# Finding the biaxial strain in the (10-10) plane at which V2GaC (P6_3/mmc) reaches a target volume per atom

Which biaxial strain in the (10-10) plane gives V2GaC (P6_3/mmc) a volume per atom of 11.55 Å³, allowing 0.04 Å³? The answer comes from calculations with r2SCAN, run in the unnamed plane-wave code. Runs can only be done at -2.4, -1.2, 0, +1.2 and +2.4 %. Nothing in between is available.

We start at -2.4 % and obtain 11.40 Å³. The value so far is too low. Since stretching a crystal usually gives it more volume, the next run moves to 0 %, which gives 11.78 Å³.

Joining the last two results by a straight line gives about -1.5 % for the target. At -1.2 %, the nearest setting, the result is 11.58 Å³. This meets the tolerance, which ends the search after three runs.